The question here is at which share of S replaced by O the Young's modulus of SnS2 (Fd-3m) reaches 136.0 GPa, to within 3.0 GPa. We answer it with PBEsol calculations in VASP 6.6.1. We can run calculations at 0, 12.5, 50, 75 and 100 % and at no other settings.

At 12.5 %, the first value obtained is 74.1 GPa. That is too low, and a single run does not show which way to go, so a second run is made at 0 %. It gives 66.6 GPa. Since the last step took the result further from the target, we go the other way to 50 %. The result is 94.1 GPa. Since the last step fell short of the target while moving the right way, we continue to 100 %. The result is 135.6 GPa. This meets the target of 136.0 GPa within the tolerance, so no further runs are needed.